Tuning the bulk modulus of LiPN2 (I-42d) by strain along [100] under uniaxial stress

The question addressed is which strain along [100] under uniaxial stress brings the bulk modulus of LiPN2 (I-42d) to 134.92 GPa, within 0.50 GPa. Answers are obtained from PBEsol calculations carried out in Quantum ESPRESSO 7.5. Within this study, a crystal can be evaluated at -1, 0, +1 and +2 % only.

The search begins at 0 %, where the result is 137.88 GPa. As the result exceeds the target and its dependence on the setting is not yet known, a second point is taken at -1 %, which gives 141.27 GPa.

The last two results, joined by a straight line, point to about +0.9 %. Calculation at the nearest available setting, +1 %, returns 134.77 GPa. This value satisfies the tolerance, and the search therefore ends.

All runs of this study are tabulated below in the order of their execution.

```
strain (%)  bulk modulus (GPa)
0                       137.88
-1                      141.27
1                       134.77
```